This example searches 9 crystals with the wurtzite structure for a minimum direct gap of 2.02 eV, within 0.10 eV. Using GPAW with GLLB-SC, we calculate the candidates one by one. These calculations start from structures that had been relaxed with r2SCAN, not with the method used for the values themselves.

The table below gives the known mean atomic mass of each candidate.

\begin{tabular}{lr}
\hline
candidate & mean atomic mass (u) \\
\hline
AlN & 20.49 \\
CdS & 72.23 \\
SiGe & 50.36 \\
CdSe & 95.69 \\
AlAs & 50.95 \\
AlP & 28.98 \\
GaP & 50.35 \\
AlSb & 74.37 \\
ZnO & 40.69 \\
\hline
\end{tabular}

Among crystals with the wurtzite structure, earlier results show a general pattern: where the mean atomic mass is higher, the minimum direct gap is mostly smaller. This helps guide the search.

The first candidate is AlN, with a minimum direct gap of 6.54 eV.

Too high. CdSe, with a higher mean atomic mass of 95.69 u, comes next. It yields 1.46 eV.

That is too low, so the next candidate should have a lower mean atomic mass: AlSb, at 74.37 u. It gives 1.90 eV.

A linear estimate from the two most recent results suggests a mean atomic mass of roughly 68.56 u. The closest candidate left is CdS, at 72.23 u, which yields 2.39 eV.

After four runs, it is worth taking stock. The rule behind the search, together with the values computed so far, places the wanted mean atomic mass between 72.23 u and 74.37 u. None of the candidates left to try has a value in that interval, so the search stops at this point. Of the crystals computed, AlSb came closest, at 1.90 eV.